**How to screen crystals of space group Fd-3m for a target elastic constant C44**

In this example, the question is which of 13 crystals of space group Fd-3m has an elastic constant C44 of 75 GPa, within 3 GPa. We calculate the elastic constant C44 for one candidate at a time, using MACE-MPA-0 in MACE 0.3.16.

Earlier calculations give the mean nearest-neighbour distance of each candidate, listed in the table below.

| candidate | mean nearest-neighbour distance (Å) |
|---|---|
| Co3Se4 | 2.32 |
| RbOs2S6 | 2.45 |
| KRu2S6 | 2.44 |
| Lu2Ge2O7 | 1.98 |
| Ta2Zn2O7 | 2.04 |
| Lu2Sn2O7 | 2.11 |
| Zr3N4 | 2.14 |
| Lu2Si2O7 | 1.89 |
| CdNiO2 | 2.21 |
| Ta2Hg2O7 | 2.08 |
| RbOs2Se6 | 2.61 |
| SnS2 | 2.59 |
| Sn2As2O7 | 2.11 |

Since earlier results for crystals of space group Fd-3m show that a larger mean nearest-neighbour distance mostly comes with a lower elastic constant C44, the mean nearest-neighbour distance gives us a hint about where to look. The first candidate is Sn2As2O7, and its elastic constant C44 comes out as 57 GPa. That falls short, so the next candidate is Lu2Ge2O7, with a smaller mean nearest-neighbour distance of 1.98 Å. Its result is 104 GPa. Because the result is too high, we choose Ta2Hg2O7, whose mean nearest-neighbour distance of 2.08 Å is larger. Its result is 73 GPa. Here we have found the crystal we wanted, after three runs.